**What biaxial strain in the (001) plane brings InBi3Se3S3 (R3m) to the wanted strain normal to the plane**

At which biaxial strain in the (001) plane does the strain normal to the plane of InBi3Se3S3 (R3m) reach -2.30 %, within 0.20 %? Calculations with PBE+D3(BJ) in VASP answer this. Calculations can only be carried out at the following settings: -2, -1, +1 and +2 %.

The search begins with a run at -2 %, which gives 2.15 %. The value so far is too high. Since a crystal that is stretched in a plane usually gets thinner across it, the next setting to try is +1 %, which gives -1.09 %. The linear estimate from the last two runs is about +2.1 %. The closest setting we can use is +2 %, and there the result is -2.25 %. No more runs are needed, since this result is within the tolerance of the target.